For CaO (rock salt), the task is to tune the pressure until the mean nearest-neighbour distance is 2.39 Å, within 0.01 Å. Each setting is calculated with TPSS in VASP. The calculations can be done at 0, 3, 6 and 9 GPa and at no other settings.

At 0 GPa, the starting point, the result is 2.41 Å. Our current value was too high. Physics helps here: pressure usually brings the atoms closer together. That fixes the side of the next setting, 3 GPa, and the run there gave 2.39 Å. The value is within the tolerance, and we stopped the search at this point, after two runs in total.